### The biaxial strain in the (0001) plane at which Ga2In2Se3S (P3m1) reaches a chosen minimum direct gap

At which biaxial strain in the (0001) plane does the minimum direct gap of Ga2In2Se3S (P3m1) reach 0.172 eV, within 0.040 eV? To answer this I ran calculations with r2SCAN in GPAW 26.7.0. The crystal structures had been relaxed beforehand with PBE+D3(BJ). Runs are possible only at the following settings: 0, +1.5, +3 and +4.5 %.

The starting point was 0 %, where the result was 1.007 eV. With the extreme setting of the first run giving too high a result, every remaining candidate lay on a single side of it. Of these, +3 % was tried next, and the calculation returned 0.411 eV. The last two runs, joined by a straight line, suggest about +4.2 %. At +4.5 %, the nearest setting available, the result was 0.149 eV. As this is within the tolerance, no further runs were needed. The search took three runs in total.